At what strain along [010] under uniaxial stress is the band gap of Ba2SrTi3O9 (Cmmm) 2.099 eV, to within 0.008 eV? We find out with r2SCAN calculations in the unnamed code. A prior relaxation with PBE supplies the structures used here. Runs are possible only at -3.6, -2.4, -1.2 and 0 %.

The first run, at 0 %, gives 2.143 eV.

The first run sits at an end of the available range, and its value is too high. This leaves settings on one side only. The next run uses -1.2 % and gives 2.121 eV.

The last two runs, joined by a straight line, point to about -2.4 %. The next run, at -2.4 %, the nearest available setting, gives 2.082 eV.

The search ends without a match. The target of 2.099 eV lies between the results for -2.4 % and -1.2 %, two neighbouring settings, yet both miss by more than the tolerance. -2.4 % comes closest and gives 2.082 eV. Linear interpolation puts the target at about -1.9 %.